We look for a crystal among 11 crystals that contain zirconium whose mean nearest-neighbour distance is 1.942 Å, to within 0.030 Å. Each candidate is calculated separately with r2SCAN, using VASP 6.6.1.

Each candidate is listed below with its mean atomic mass, which is known in advance.

| candidate | structure | mean atomic mass (u) |
|---|---|---|
| BaZr2PbO6 | P4/mmm | 62.30 |
| ZrHf2O6 | C222 | 60.47 |
| ZrTi2O6 | Immm | 31.44 |
| ZrNiSi | Pnma | 59.33 |
| ZrTaSiGe | Pmmm | 93.22 |
| ZrWSn2Se8 | C2/m | 95.35 |
| ZrSi3C4 | P3m1 | 27.94 |
| ZrHfTiGeO8 | P222 | 43.18 |
| Zr2HfMoSi4 | Pm | 71.15 |
| Zr6HfTiN8 | P2/m | 55.36 |
| ZrHfSe4 | P2_1/m | 97.60 |

Among crystals that contain zirconium, a higher mean atomic mass mostly goes with a larger mean nearest-neighbour distance, as earlier results show. We use this to choose which candidate to calculate.

We begin with Zr6HfTiN8. Result: 2.252 Å.

We are above the target and go to a lower mean atomic mass: the calculation for ZrTi2O6, with a mean atomic mass of 31.44 u, yields 2.078 Å.

The result is above the target. We therefore choose a candidate with a lower mean atomic mass, namely ZrSi3C4 (27.94 u), and obtain 1.936 Å.

That meets the target of 1.942 Å, so the search stops with this crystal.